At which pressure does the elastic constant C11 of Li2Te (antifluorite) come to 61 GPa, within 1 GPa? This is determined here by calculations with PBEsol, carried out in Quantum ESPRESSO. Only the settings 0, 1.5, 3 and 4.5 GPa were available for the runs.

A first calculation at 0 GPa returns 48 GPa.

The opening run sat at one end of the available settings, and the value it produced was too low. The remaining candidates all lie on one side, so 1.5 GPa comes next. Its result is 54 GPa.

According to a straight line through the previous two runs, the target lies at about 3.2 GPa. At 3 GPa, the setting closest to this, the calculation gives 60 GPa.

This is within the tolerance of the target, so the search ends here.